**Finding the share of Ga replaced by Al that gives Ga3In2SbAs4 (Cm) the wanted band gap**

I want to find the share of Ga replaced by Al at which Ga3In2SbAs4 (Cm) has a band gap of 0.73 eV, to within 0.05 eV. The runs use r2SCAN in VASP. Runs are possible only at the following settings: 0, 33.3, 66.7 and 100 %.

The run at 66.7 % comes out at 0.84 eV. This is above the target. To see how the value responds, I run at 100 % as well and get 1.17 eV.

This made things worse, so I switch to the other side and run at 33.3 %, which gives 0.60 eV. The available settings do not allow a result within the tolerance of the target. The two neighbours 33.3 % and 66.7 % bracket the target of 0.73 eV, but both miss it. The better of them is 66.7 %, with 0.84 eV. Drawing a straight line between their results, the target is reached at about 51 %.